# Selection from crystals of space group C2/m that contain oxygen by electronic permittivity

To identify which of 9 crystals of space group C2/m that contain oxygen has an electronic permittivity of 4.12, within 0.04, candidates are calculated singly with PBE in VASP. The table lists the minimum direct gap of the candidates, as obtained in earlier calculations.

```json
[
  {"candidate": "TiSi3O8", "minimum direct gap (eV)": 1.7},
  {"candidate": "Ta2O5", "minimum direct gap (eV)": 3.3},
  {"candidate": "Na2CO3", "minimum direct gap (eV)": 3.9},
  {"candidate": "Si3SnO8", "minimum direct gap (eV)": 3.1},
  {"candidate": "LiPbIO", "minimum direct gap (eV)": 2.5},
  {"candidate": "ScAlCu2O4", "minimum direct gap (eV)": 2.0},
  {"candidate": "ZrSi3O8", "minimum direct gap (eV)": 3.0},
  {"candidate": "HfSi3O8", "minimum direct gap (eV)": 3.4},
  {"candidate": "MgHfO3", "minimum direct gap (eV)": 3.9}
]
```

The choice of candidates follows a trend seen in earlier results for crystals of space group C2/m that contain oxygen, where a larger minimum direct gap mostly goes with a lower electronic permittivity.

For LiPbIO, the first candidate, the electronic permittivity comes out as 4.63. Too high. Moving to a larger minimum direct gap, the next candidate is Si3SnO8 (3.1 eV), with a result of 3.78. Drawing a straight line through the two latest results gives a minimum direct gap of roughly 2.9 eV. Among the candidates left, ZrSi3O8 (3.0 eV) is closest and gives 4.14. The result agrees with the target of 4.12 within the tolerance. The search ends with this crystal.